Out of 11 crystals that contain oxygen, the goal is one with an effective electron mass of 0.26 mₑ, within 0.02 mₑ. Candidates are calculated one after another with PBEsol in GPAW.

For each candidate, the minimum direct gap is known from earlier work. The table lists them.

| candidate | structure | minimum direct gap (eV) |
|---|---|---|
| Ba2SrWO6 | R-3 | 3.02 |
| MgZn5O6 | P31m | 1.11 |
| AlCuO2 | R-3m | 2.55 |
| HfSiO4 | Fmmm | 4.34 |
| Ba3SrSn4O12 | Pmm2 | 1.29 |
| Ge3SnO8 | C2/m | 1.19 |
| TiSnPb2O6 | I4/m | 2.26 |
| NbInO4 | Cmmm | 2.06 |
| CaHfAl2O6 | R32 | 3.85 |
| YScAl2O6 | R3 | 4.44 |
| MgZrB2O6 | R-3 | 4.37 |

Looking at earlier results for crystals that contain oxygen, the ones with a larger minimum direct gap mostly show a larger effective electron mass, so the minimum direct gap serves as a guide in the choice.

First up is AlCuO2, with an effective electron mass of 0.67 mₑ. We are above the target, so I chose Ba3SrSn4O12, which has a smaller minimum direct gap (1.29 eV). The calculation gives 0.26 mₑ. So this crystal is the one, found after two runs.